### Young's modulus of B2SbAs (R3m) as a function of strain along [0001] under uniaxial stress

This section describes a search for the strain along [0001] under uniaxial stress that brings the Young's modulus of B2SbAs (R3m) to 225.07 GPa, within a tolerance of 1.00 GPa. All runs used PBEsol in Quantum ESPRESSO 7.5. The setting can take only the values -3, -1.5, 0, +1.5 and +3 %, and no other values were available for the calculations.

At -3 %, the first calculation yields 245.77 GPa.

Because the first run was made at an extreme setting and its value came out too high, the search can move in one direction only. With 0 %, the result is 236.54 GPa.

A straight line through the last two runs reaches the target at about +3.7 %. The nearest available setting is +3 %, which gives 224.90 GPa.

This is within the tolerance, so the search is complete.